The task is to find a band gap of 4.94 eV, within 0.20 eV, among 13 crystals of three elements. Candidates are calculated one at a time using rSCAN in GPAW. Structures used here come from earlier relaxations with PBE. For every candidate, the mean atomic mass is known beforehand and given below.

| candidate | structure | mean atomic mass (u) |
|---|---|---|
| Si2GeO6 | C2 | 24.98 |
| Ta2NbGe6 | C222 | 98.95 |
| Ga2InP3 | P3m1 | 57.86 |
| CdFe5O8 | F-43m | 37.12 |
| TaCu3S4 | P-43m | 62.48 |
| BaYAs | I4/mmm | 100.39 |
| ZrSiO4 | P-4m2 | 30.55 |
| Al2SbP | F-43m | 51.67 |
| Y2SO2 | P-3m1 | 48.37 |
| HfTa2Si6 | C222 | 78.77 |
| TiPdSi2 | Pmn2_1 | 52.61 |
| RbSnBr3 | cubic perovskite | 88.78 |
| TiGeO4 | Cmmm | 30.75 |

Candidates are chosen using a trend seen in earlier results for crystals of three elements. Those with a higher mean atomic mass mostly show a smaller band gap.

Starting with Ta2NbGe6, we obtain 0.00 eV. The value is short of the target, so we pick TiGeO4, whose mean atomic mass is lower at 30.75 u. The calculation gives 1.61 eV. Too low. The next choice is Si2GeO6, whose mean atomic mass of 24.98 u is lower, and its result is 5.24 eV. The straight line through the last two results reaches the target at a mean atomic mass of about 25.46 u. Next is ZrSiO4, whose mean atomic mass of 30.55 u is nearest, and the result is 2.84 eV. The search ends without a match. From the results so far and the rule that guided the search, the wanted crystal should have a mean atomic mass between 24.98 u and 30.55 u, but none of the untried candidates lies in that range. The closest result was that of Si2GeO6, at 5.24 eV.